### Search among crystals of space group R3m for a specified density

This search concerns 9 crystals of space group R3m, of which one with a density within 0.1 g/cm³ of 4.2 g/cm³ is to be found. Each candidate is evaluated separately in the unnamed code with PBEsol. The candidates and their previously known mean atomic masses are as follows.

```
candidate  mean atomic mass (u)
BaSrZr2O6                  50.3
InGaZnO4                   44.8
CdS                        72.2
ZnAlGaO4                   32.3
CdHgS2                     94.3
ZnS                        48.7
LiGaO2                     27.2
SrTiO3                     36.7
HgS                       116.3
```

Among crystals of space group R3m, a higher mean atomic mass has mostly been found together with a higher density in earlier results, and the search is guided accordingly.

A first calculation for CdS gave a density of 4.9 g/cm³. Since the value was above the target, BaSrZr2O6 was tried next, with a lower mean atomic mass of 50.3 u. The result was 5.8 g/cm³. The result for BaSrZr2O6 moved away from the target, contrary to the rule of thumb, so the mean atomic mass is evidently not the only factor. The search continues. To bring the value down, the search moved to a lower mean atomic mass: ZnAlGaO4, with 32.3 u, gave 5.2 g/cm³. As the last result is too high, LiGaO2, with a lower mean atomic mass (27.2 u), was calculated next and gave 4.2 g/cm³. The result lies within the tolerance, and the crystal is taken as the one that was looked for.